### Finding the biaxial strain in the (110) plane at which BaTiO3 (cubic perovskite) reaches a target in-plane stress

At which biaxial strain in the (110) plane does the in-plane stress of BaTiO3 (cubic perovskite) reach 8.8 GPa, within 1.0 GPa? Calculations with PBE in ABINIT 10.8.3 answer this. Runs can only be done at -3, -1.5, +1.5 and +3 %. Nothing in between is available.

Starting at +1.5 %, the calculation returns 4.9 GPa. The value so far is too low. Since more stretching needs more tensile stress, the next run moves to +3 %, which gives 9.3 GPa. This meets the tolerance, which ends the search after two runs. An exact value of 8.8 GPa would lie at about +2.83 %, by interpolation between runs.